The search is for a crystal among 12 crystals that contain scandium whose band gap is 0.814 eV, within 0.100 eV. Candidates are calculated one at a time with BEEF-vdW in VASP 6.6.1. The formation energy of every candidate is known from previous calculations and is collected in the following table.

| candidate | structure | formation energy (eV/atom) |
|---|---|---|
| ScInTe2 | R-3m | -0.869 |
| ScAuTe2 | R-3m | -0.723 |
| Mg2Sc2Te2S3 | P-3m1 | -1.263 |
| ScTaSn2O6 | Fm-3m | -2.319 |
| ScTaPb2O6 | Fm-3m | -2.433 |
| Ca2ScTaO6 | Fm-3m | -3.167 |
| Sc2TaN3O | Immm | -1.473 |
| ScCuS2 | I-42d | -1.235 |
| ScAuO2 | R-3m | -2.285 |
| Y2Sc2O | P4/mmm | -1.161 |
| ScAl2Ag3O6 | C2/m | -2.105 |
| Y3ScO | Pm-3m | -1.140 |

Earlier results for crystals that contain scandium show that those with a higher formation energy mostly have a smaller band gap. This relation guides the choice among the candidates. The search starts with Y3ScO, which gives 0.000 eV. This is too low, so a crystal with a lower formation energy comes next: Sc2TaN3O, with a formation energy of -1.473 eV/atom. It gives 0.240 eV. A straight line through the last two results suggests a formation energy near -2.269 eV/atom. ScAuO2, at -2.285 eV/atom, is the nearest remaining candidate and yields 1.821 eV. The result is too high. The next candidate therefore has a higher formation energy: ScAl2Ag3O6, at -2.105 eV/atom, which gives 1.602 eV. After four runs, the search closes without a crystal of the required kind. The rule applied throughout, together with the values obtained, points to a formation energy between -2.105 eV/atom and -1.473 eV/atom, yet no remaining candidate lies in that range. Of the computed crystals, Sc2TaN3O comes nearest, with 0.240 eV.